Using PET-OMAD-S in UPET 0.3.1, the elastic constant C11 was calculated for one candidate at a time, to find which of 13 crystals of space group I-4m2 that contain arsenic reaches 84 GPa, within 2 GPa. Earlier calculations give the following values of formation energy for the candidates.

| candidate | formation energy (eV/atom) |
|---|---|
| AlGa2As2P | −0.3734 |
| Al7SbAs6 | −0.3746 |
| AlIn2As2N | −0.0942 |
| Ga2InSb2As | −0.1262 |
| AlIn6As7 | −0.2238 |
| Al2InAsN2 | −0.4277 |
| Al3AsP2 | −0.5186 |
| Ga3AsP2 | −0.3672 |
| In3AsP2 | −0.1983 |
| AlGa2SbAs2 | −0.2655 |
| Ga2InAsP2 | −0.2917 |
| GaIn4SbAs4 | −0.1698 |
| Al5As2P3 | −0.5087 |

The choice is guided by earlier results for crystals of space group I-4m2 that contain arsenic. In these, crystals with a higher formation energy mostly have a lower elastic constant C11.

First in line is Ga3AsP2. Its elastic constant C11 is 138 GPa.

The result lies above the target. We therefore moved to a higher formation energy and tried Ga2InSb2As (−0.1262 eV/atom), which gives 85 GPa.

The search is finished: this is the crystal that was sought, found after two runs.